Goal: an elastic constant C12 of 156 GPa, within 3 GPa. Candidates: 13 crystals of space group P3m1 that contain oxygen. Method: MACE-MPA-0+D3(BJ) in MACE 0.3.16, one candidate per run.

Here is the formation energy for each candidate, taken from earlier calculations.

| candidate | formation energy (eV/atom) |
|---|---|
| GePbCO | -0.194 |
| ScInO3 | -2.565 |
| LuYO3 | -3.806 |
| LaLuO3 | -3.710 |
| Mg3Zn4CdO8 | -1.988 |
| ScGaO3 | -2.810 |
| CeSO | -2.671 |
| MgZnCd2O4 | -1.633 |
| LaScO3 | -3.578 |
| La2LuYO6 | -3.696 |
| CaZn2O3 | -1.974 |
| Mg2ZnCdO4 | -2.077 |
| La5LuO9 | -3.681 |

In crystals of space group P3m1 that contain oxygen, formation energy and elastic constant C12 mostly move in opposite directions: a higher formation energy goes with a lower elastic constant C12. Earlier results show this, and we use it here.

1. We start with La2LuYO6. The result is 149 GPa.
2. Since the result is too low, we choose a crystal with a lower formation energy. This is LuYO3, at -3.806 eV/atom. Its result is 154 GPa.

So this is the crystal we were looking for.